The aim here is to find the biaxial strain in the (001) plane at which the minimum direct gap of LiI (rock salt) reaches 4.389 eV, within 0.005 eV. This is done with calculations using PBEsol in VASP 6.6.1. No settings other than -3, -2, -1 and 0 % can be used in the calculations.

The search starts at 0 %, where the result is 4.360 eV. Since the first result was too low and it came from the setting at the very end of the range, the search had to move in the only direction left. This led to -1 %, which gave 4.388 eV. With this value inside the tolerance, the search is finished.